Goal: find which of 14 crystals of space group I-4m2 that contain phosphorus comes to an elastic constant C11 of 108.26 GPa, within 2.00 GPa. I ran PET-MAD-S 1.6 in UPET 0.3.1, one candidate after another. I collected the formation energy of the candidates from earlier calculations in this table:

```
candidate   formation energy (eV/atom)
Ga2InP3                          −0.45
GaIn2P3                          −0.40
In3Sb2P                          −0.24
In5As4P                          −0.38
AlIn2SbP2                        −0.37
AlIn4As3P2                       −0.42
Al2GaAs2P                        −0.59
AlGa2SbP2                        −0.44
Al5As4P                          −0.64
Al2GaAsP2                        −0.62
Ga5As4P                          −0.45
Al2InAs2P                        −0.55
GaB2P3                           −0.33
Al3Ga2As4P                       −0.57
```

The choice follows a trend seen earlier among crystals of space group I-4m2 that contain phosphorus, where a higher formation energy mostly goes with a lower elastic constant C11.

1. First candidate: In5As4P, with 96.37 GPa.
2. Too low. I moved to AlIn4As3P2, whose formation energy is lower at −0.42 eV/atom, and got 108.00 GPa.

That matches the target of 108.26 GPa within the tolerance, so this crystal is the one, found after two runs.